Identification of a crystal with a specified effective electron mass among crystals of space group Cmmm

This record covers a search among 8 crystals of space group Cmmm for an effective electron mass of 0.8 mₑ within 0.1 mₑ. The effective electron mass of each candidate was calculated individually, using PBEsol in CP2K. The geometries used were taken from prior relaxations with PBE. Values of minimum direct gap for all candidates, taken from previous calculations, were as follows.

```
candidate     minimum direct gap (eV)
Zr2TiSiO8                       1.517
ScNbO4                          2.120
TaAl3O7                         1.474
Ge2Sn3O10                       0.459
Sc3TaO7                         2.695
Zr2Sn3O10                       2.018
Hf2Sn3O10                       1.988
BaSrLi8B4O12                    3.894
```

Among crystals of space group Cmmm, earlier data showed minimum direct gap and effective electron mass mostly rising together: a larger minimum direct gap usually meant a larger effective electron mass. Candidates were picked accordingly.

1. The first candidate was Ge2Sn3O10, with an effective electron mass of 0.1 mₑ.
2. Since the value fell short of the target, ScNbO4 was chosen for its larger minimum direct gap of 2.120 eV. The result was 0.8 mₑ.

The requirement was met, and no further crystals were examined.